**Finding the strain along [001] under uniaxial stress that gives MgCdW2O8 (P2) a prescribed effective electron mass**

For MgCdW2O8 (P2), the effective electron mass depends on the strain along [001] under uniaxial stress. The aim is to find the setting that gives 3.02 mₑ within a tolerance of 0.04 mₑ, and PBEsol calculations in GPAW 26.7.0 are used for this. All structures used here had been relaxed beforehand, with r2SCAN. The settings at which a calculation may be performed are restricted to 0, +1.2, +2.4 and +3.6 %.

At 0 %, the calculation yields 2.16 mₑ.
At the first setting, which lies at one end of those available, the value is too low. It follows that the next candidate is +1.2 %. This run gives 2.53 mₑ.
The linear estimate from the last two runs is about +2.8 %. Since +2.4 % is the nearest available setting, it is chosen, and it gives 2.63 mₑ.
A further step in the same direction is needed. At +3.6 %, the calculation gives 3.02 mₑ.
This is within the tolerance, and the search is ended.